### A search among crystals of three elements for a chosen maximum zone-centre phonon frequency without LO shift

Among 12 crystals of three elements, I looked for one with a maximum zone-centre phonon frequency without LO shift of 329.35 cm⁻¹, within 20.00 cm⁻¹, calculating the maximum zone-centre phonon frequency without LO shift with PET-OMat-S in UPET 0.3.1 for one candidate at a time.

As a starting point, here are the volumes per atom of the candidates from earlier calculations.

| candidate | structure | volume per atom (Å³) |
|---|---|---|
| TaSi4C5 | P3m1 | 11.24 |
| GaB3P4 | P-43m | 13.85 |
| CrCoSb4 | P2/m | 21.35 |
| Mg4CdO5 | Cm | 13.09 |
| Ni4Hg3Sn3 | P2/m | 18.30 |
| Ti6GaPb | P-6m2 | 17.59 |
| Fe2Pd9Pt | P4/mmm | 14.89 |
| LuTaS2 | P-6m2 | 21.04 |
| BaNbO3 | cubic perovskite | 14.32 |
| Pt2SiGe | P2_1/m | 16.10 |
| CdSn3S4 | Pm-3m | 24.03 |
| Al2Cu5Rh | R-3m | 12.72 |

Earlier results for crystals of three elements show that those with a larger volume per atom mostly have a lower maximum zone-centre phonon frequency without LO shift. I used this to guide the choice of candidates. I began with CdSn3S4, whose maximum zone-centre phonon frequency without LO shift came out as 135.92 cm⁻¹. As the value was too low, I moved to Ni4Hg3Sn3, whose volume per atom of 18.30 Å³ is smaller. It gave 204.22 cm⁻¹. The result being too low, the next candidate was Pt2SiGe, which has a smaller volume per atom (16.10 Å³). It gave 375.10 cm⁻¹. The last two results, taken on a straight line, point to a volume per atom of about 16.69 Å³. With 17.59 Å³, Ti6GaPb comes nearest of the remaining candidates, and its result was 263.53 cm⁻¹. I regret that the search ended without finding a crystal that meets the requirement. By the rule that guided it and by the results obtained, the volume per atom of the wanted crystal should fall between 16.10 Å³ and 17.59 Å³. No untried candidate lies in that interval. Of all the crystals computed, Pt2SiGe came closest, with 375.10 cm⁻¹.